## Search among crystals of four elements for a target band gap

Here, 11 crystals of four elements are candidates, and the task is to find one whose band gap is 0.51 eV, within 0.10 eV. Band gap is calculated for each in turn with TASK in VASP 6.6.1. Structures used here come from an earlier relaxation with r2SCAN.

For every candidate, the mean atomic mass is known in advance:

```
candidate,structure,mean atomic mass (u)
AlIn2AsP2,P3m1,65.6
Sr2ZrTiO6,P4/mmm,41.0
Zn3Cd2SeS4,I-4m2,62.8
YV2InO8,I-4,36.1
LiLuRhSb,F-43m,101.6
Ba4TiSn3S12,I4mm,66.9
MgPb2Se2S,P3m1,104.8
TaNb4CN4,P3m1,62.1
Cd2GeSnAs4,I-4,89.5
YScC3N6,Cm,23.1
CuSiAsS,R3m,49.7
```

In earlier results for crystals of four elements, crystals with a higher mean atomic mass mostly show a smaller band gap, and the candidates are chosen accordingly.

For the first candidate, Sr2ZrTiO6, the result is 2.73 eV.

Too high. Next comes Cd2GeSnAs4, whose mean atomic mass is higher at 89.5 u, and it gives 0.45 eV.

Here the result falls within the tolerance, identifying this crystal as the one looked for.